Calculations with optB88-vdW in SIESTA 5.4.2 are made one candidate at a time, to find which of 9 crystals with the cubic perovskite structure has a minimum direct gap of 3.52 eV, within 0.07 eV. The table below lists the formation energy of each candidate, taken from earlier calculations.

| candidate | formation energy (eV/atom) |
|---|---|
| KPbCl3 | -1.685 |
| LaAlO3 | -3.666 |
| SrTiO3 | -3.636 |
| GaBiO3 | -1.548 |
| KCaCl3 | -2.578 |
| KCdCl3 | -1.697 |
| YAlO3 | -3.602 |
| SrZrO3 | -3.700 |
| SrHfO3 | -3.782 |

For crystals with the cubic perovskite structure, earlier calculations suggest that the minimum direct gap is mostly smaller when the formation energy is higher. The choice of candidates follows that trend. Starting with LaAlO3, the calculation gives 3.67 eV. Since the value is above the target, YAlO3 follows, its formation energy of -3.602 eV/atom being higher. It returns 3.47 eV. This is the crystal the search was looking for, found after two runs.